Picking a crystal by minimum optical phonon frequency among crystals of space group P-4m2

Using GPAW with PBE+D3(BJ), candidates from 9 crystals of space group P-4m2 are calculated one by one until the minimum optical phonon frequency matches 12.8 cm⁻¹ within 3.0 cm⁻¹.

Before starting, look at the mean nearest-neighbour distance of the candidates, which earlier calculations provide:

```
candidate,mean nearest-neighbour distance (Å)
Al2SbP,2.464
GaAlAs2,2.459
CdHgCl4,2.535
InCuSe2,2.466
Zn2SeS,2.366
Al3InSb2As2,2.569
ZnHgI4,2.741
InBN2,1.779
GaAlSb2,2.656
```

In earlier results for crystals of space group P-4m2, crystals with a larger mean nearest-neighbour distance mostly show a lower minimum optical phonon frequency. That is the rule used here to select candidates.

The search begins with InBN2, whose minimum optical phonon frequency is 243.6 cm⁻¹. With the value above the target, ZnHgI4 is chosen for its larger mean nearest-neighbour distance of 2.741 Å. It yields 13.8 cm⁻¹. Since the result lies within the tolerance, the search is over and this crystal is the one sought.